The aim is to find the strain along [001] under uniaxial stress at which MnFe2Ni5Pt4 (P4mm) has a transverse strain of 0.6 %, to within 0.1 %. Calculations were carried out with PET-OMat-S in UPET. Runs can be carried out at -3, -1.5, +1.5 and +3 % and at no other settings.

At -3 %, the initial calculation yields 1.2 %. So far the value is too high. It is known that a crystal that is stretched in one direction usually shrinks across it. The search therefore continues with +1.5 %, and the result is -0.5 %. Fitting a straight line to the two most recent points suggests about -1.4 %. The closest setting that can be used is -1.5 %, where the result is 0.6 %. The tolerance is satisfied with this run, which concludes the search after three runs.

The complete set of runs, in the order in which they were made, is given in the following table.

| strain (%) | transverse strain (%) |
|---|---|
| -3 | 1.2 |
| 1.5 | -0.5 |
| -1.5 | 0.6 |